Here we have 10 crystals of space group Cm. We want one whose minimum direct gap is 0.530 eV, give or take 0.040 eV. The runs use PBE+D3(BJ) in VASP, one candidate at a time.

Below is the volume per atom of each candidate, as found in earlier calculations.

```
candidate      volume per atom (Å³)
GaAsP2                        19.03
ZrHf2SeS5                     22.10
CdSn5O6                       17.36
BiSb3Te3S3                    27.74
AlAuBr2Cl2                    25.90
InBi2SbTe3Se3                 29.90
Mo4Te3S5                      19.87
ZnSnS2                        21.05
VInN2Cl2                      18.76
WMo4S10                       17.21
```

Earlier results hold a useful hint for crystals of space group Cm. Those with a larger volume per atom tend to have a smaller minimum direct gap. So the volume per atom guides the search.

We begin with AlAuBr2Cl2 and obtain 1.325 eV. The result is too high. A crystal with a larger volume per atom should help. We choose InBi2SbTe3Se3, at 29.90 Å³, and get 0.356 eV. A linear estimate through the two most recent results gives a volume per atom of about 29.18 Å³. Of the candidates still available, BiSb3Te3S3 lies nearest at 27.74 Å³, and its result is 0.400 eV. The search ends here without a match. From the results so far and the rule behind the search, the wanted crystal should have a volume per atom between 25.90 Å³ and 27.74 Å³. No untried candidate falls in that range. The closest result was that of BiSb3Te3S3, at 0.400 eV.